We want the pressure at which PbAs2O6 (P-31m) has a volume per atom of 12.847 Å³, give or take 0.050 Å³, and find it with PBE in CP2K 2026.2. The set of possible runs is fixed: 0, 2.5, 5, 7.5 and 10 GPa.

A first calculation at 0 GPa yields 13.297 Å³. The value so far is too high. Since pressure lowers the volume per atom, the next run moves to 5 GPa, which gives 12.733 Å³.

The target lies between the results at 0 GPa and 5 GPa, so the next run is at 2.5 GPa, in between. It gives 13.002 Å³. The target of 12.847 Å³ sits between the values for the adjacent settings 2.5 GPa and 5 GPa, and neither lies within the tolerance. The search therefore stops with no setting found. The best of the two is 5 GPa, at 12.733 Å³, and linear interpolation suggests the target would be reached at about 3.9 GPa.